## Search for the strain along a shortest lattice vector under uniaxial stress that gives InSe (single layer) a target minimum direct gap

Sought: the strain along a shortest lattice vector under uniaxial stress at which the minimum direct gap of InSe (single layer) reaches 2.83 eV, within 0.01 eV. This is answered by calculations with PBE0@PBE in GPAW. A separate r2SCAN relaxation preceded these calculations. Runs can be performed at the following settings only: -0.8, 0, +0.8 and +1.6 %.

A first run at 0 % gives 2.94 eV.

This lies above the target. For a second point, the run at +1.6 % gives 2.82 eV.

The target is reached within the tolerance, and the search is stopped.

By interpolation, the exact target of 2.83 eV corresponds to about +1.467 %.